**Volume per atom across a set of crystals of the NiAs type**

Among 11 crystals of the NiAs type, a crystal with a volume per atom within 0.4 Å³ of 22.3 Å³ is sought. Each candidate is calculated in turn with r2SCAN, using VASP.

The mean atomic mass of each candidate is already known and is listed below.

```
candidate,mean atomic mass (u)
CoPt,127
CoSn,89
PtPb,201
CdRh,108
CoNi,59
InAu,156
BaPt,166
MgS,28
CoPd,83
WP,107
RhTe,115
```

Since earlier results for crystals of the NiAs type mostly pair a higher mean atomic mass with a larger volume per atom, the candidates are chosen accordingly.

For the first candidate, MgS, the volume per atom comes out as 17.6 Å³.

The value is too low, so we turn to CoPd, whose mean atomic mass is higher at 83 u. Its result is 13.1 Å³.

Contrary to the rule of thumb, CoPd lies further from the target. The mean atomic mass alone does not decide the result, and the search goes on. Being below the target, this calls for a higher mean atomic mass. BaPt, at 166 u, gives 30.4 Å³.

A straight line through the last two results puts the target at a mean atomic mass of about 127 u. Of the remaining candidates, CoPt comes nearest (127 u) and gives 13.4 Å³.

A linear estimate from the last two results places the target near a mean atomic mass of 147 u. The closest remaining candidate is InAu, at 156 u, with 22.4 Å³.

This crystal meets the target of 22.3 Å³ within the tolerance, and the search stops.